Using LDA in FLEUR MaX-R8.1, I vary the pressure until the minimum direct gap of In2SeS (P3m1) is 0.40 eV to within 0.01 eV. I used structures relaxed beforehand with PBE+D3(BJ). I can only run the calculations at 0, 1.5, 3 and 4.5 GPa.

First setting tried: 0 GPa. Result: 0.26 eV.

My starting point was already at the end of the range, and the result there was too low. That leaves only one direction to go, so the next run was 1.5 GPa, which gave 0.31 eV.

The last two runs, joined by a straight line, point to about 4.2 GPa. The closest I can take is 4.5 GPa, which gives 0.51 eV.

By a straight line through the last two results, the target lies at about 2.9 GPa. I ran the nearest setting, 3 GPa, and got 0.40 eV.

Good enough: the result is within tolerance, and I made four runs in total.